**Finding the pressure that gives TaV2 (cubic Laves) a chosen density**

Our task is to find the pressure that brings the density of TaV2 (cubic Laves) to 10.414 g/cm³, within 0.020 g/cm³. Each trial is a calculation with PBE, run in GPAW 26.7.0. The choice is restricted. Runs are possible at 0, 2, 4 and 6 GPa, and not at values in between.

The first run, at 0 GPa, gives 10.301 g/cm³. Here the result is too low. Since pressure raises the density, we can tell where to look rather than guess. The next run uses 4 GPa, and it yields 10.507 g/cm³. The last two runs define a straight line. It meets the target at about 2.2 GPa, so we take the nearest setting, 2 GPa. The result is 10.406 g/cm³. This is within the tolerance of the target, so the search ends after three runs.